The question is which share of In replaced by Al brings the band gap of GaIn3O6 (R3) to 1.0 eV, within 0.2 eV. Calculations with PBE in CP2K 2026.2 answer it. The available settings are 0, 33.3, 66.7 and 100 %. No others can be run.

At 66.7 %, the first result is 2.7 eV. Too high. A probe at 0 % is needed to find the direction. It yields 1.0 eV. This is within the tolerance. The search ends.